**Adjusting the strain along [0001] under uniaxial stress to bring Si4SnC5 (R3m) to a target band gap**

The task is to find the strain along [0001] under uniaxial stress for which the band gap of Si4SnC5 (R3m) equals 0.88 eV, allowing 0.01 eV. Runs are done with PBE in VASP 6.6.1. Only -1.6, -0.8, 0, +0.8 and +1.6 % can be run, and nothing else is available.

The first calculation, at 0 %, comes out at 0.84 eV. Result below target, direction not yet known. A further run at +0.8 % gives 0.80 eV.

From a linear estimate the target lies at about −0.80 %. The run at −0.8 %, as near as is available, gives 0.88 eV. That meets the target of 0.88 eV within tolerance. No further runs needed.